We screen 12 crystals that contain gallium for a band gap of 0.6 eV, within 0.1 eV, calculating one candidate after another with r2SCAN+D3(BJ) in GPAW. Each candidate's mean nearest-neighbour distance, as obtained in earlier calculations, is given in the table.

| candidate | structure | mean nearest-neighbour distance (Å) |
|---|---|---|
| GaAg | CsCl type | 2.800 |
| GaInS2 | P6_3mc | 2.430 |
| AlGa3Sb4 | P3m1 | 2.641 |
| GaInAs2 | P-4m2 | 2.508 |
| AlGaTe2 | P3m1 | 2.572 |
| Ga4TeSe3 | Cm | 2.467 |
| GaIn2Te4 | P3m1 | 2.761 |
| Ga2AsP | R3m | 2.384 |
| Ga8TeSe6S | Cm | 2.441 |
| Al3Ga5Se8 | P3m1 | 2.450 |
| GaB3P4 | P-43m | 2.048 |
| GaIn2Se2S2 | P3m1 | 2.486 |

Earlier results for crystals that contain gallium show that those with a larger mean nearest-neighbour distance mostly have a smaller band gap, which guides the choice. The search begins with Ga2AsP, at 1.5 eV. The result is too high. Next is AlGa3Sb4, whose mean nearest-neighbour distance is larger (2.641 Å), giving 0.6 eV. The result meets the target of 0.6 eV within tolerance, and the search ends with this crystal after two runs.